For ZrP2S6 (P4_2/m), we search for the share of P replaced by As that gives a band gap of 1.551 eV, within 0.040 eV. Each run uses PBE in the unnamed plane-wave code. We pick the answer from 0, 25, 50, 75 and 100 %, because those are the only settings we can run.

Starting at 100 %, we obtain 0.829 eV. Our first run sits at an extreme setting, and its value comes out too low. Only settings on one side remain, so we try 50 % next, which gives 1.178 eV. The direction is right but the step falls short. A run at 25 % gives 1.276 eV. We keep going the same way and try 0 %, which gives 1.536 eV. That is close enough to the target of 1.551 eV, and the search ends.

All runs from this page appear in the following table in the order in which they were made.

```
share replaced (%)	band gap (eV)
100	0.829
50	1.178
25	1.276
0	1.536
```